**Finding the biaxial strain in its plane that gives SnSe (single layer) a chosen minimum direct gap**

The target is a minimum direct gap of 1.32 eV for SnSe (single layer), within 0.02 eV, and the variable to adjust is the biaxial strain in its plane. Each run was a calculation with PBE in VASP. Only a fixed set of settings was available for the calculations, namely 0, +1.2, +2.4 and +4.8 %, so the answer has to be one of these.

A first run was made at +1.2 %, and the result is 1.05 eV. Since this is too low and a single run gives no direction, a second run followed at +4.8 %, giving 1.31 eV. The result at +4.8 %, 1.31 eV, meets the target of 1.32 eV, and the search was complete after two runs.